### Which thickness of a film with (100) faces gives HfTa4C5 (C2/m) the mean nearest-neighbour distance we want?

The task is to find the thickness of a film with (100) faces at which HfTa4C5 (C2/m) has a mean nearest-neighbour distance of 2.11 Å, within 0.01 Å. I use PBEsol in VASP for the calculations. Runs are available at 4.6, 9.1, 13.7 and 18.3 Å and at no other setting.

I start at 18.3 Å and get 2.16 Å. Because the first setting was already the last one available in its direction, a value that is too high leaves me with one side to search. I pick 13.7 Å and obtain 2.13 Å. The last step went the right way but not far enough, so I go further, to 9.1 Å. This gives 2.11 Å. That is close enough to 2.11 Å, and the search ends.